**Selecting by density among crystals that contain ruthenium**

I sought, among 13 crystals that contain ruthenium, a crystal with a density of 6.5 g/cm³ within 0.2 g/cm³. The density was computed with PBEsol in GPAW, one candidate at a time.

I list here the mean atomic mass of the candidates, a quantity already available for all of them.

\begin{tabular}{lr}
\hline
candidate & mean atomic mass (u) \\
\hline
CoNiPtRu3 (P4mm) & 102.7 \\
NiCuRu (Imm2) & 74.4 \\
HfNbRuN3 (P3m1) & 69.1 \\
CoRuSn4 (P4/mmm) & 105.8 \\
Ti2TaRu3 (P4/mmm) & 96.6 \\
Ti2FeRu (P4/mmm) & 63.2 \\
La2InRu6Si3 (Pmm2) & 90.3 \\
ScCd2Ru (Heusler) & 92.7 \\
RuB2 (P6\_3/mmc) & 40.9 \\
Ru6SiGe (R-3m) & 88.4 \\
NiRhRu2 (P3m1) & 90.9 \\
TiRuO3 (R3c) & 39.4 \\
TiRuBi2O6 (R-3m) & 66.3 \\
\hline
\end{tabular}

Earlier results for crystals that contain ruthenium show that those with a higher mean atomic mass mostly have a higher density. I use this to guide the choice of the next candidate.

For ScCd2Ru, the first candidate, I obtain 8.7 g/cm³. As the value is too high, I went on to HfNbRuN3, whose mean atomic mass of 69.1 u is lower. The calculation gives 11.0 g/cm³. The result for HfNbRuN3 moved away from the target, contrary to the rule of thumb, so the mean atomic mass is evidently not all that matters. I continue the search nonetheless. As the value is too high, I went on to TiRuO3, whose mean atomic mass of 39.4 u is lower. The calculation gives 6.5 g/cm³. This is the crystal I was looking for, so the search ends here, after three runs.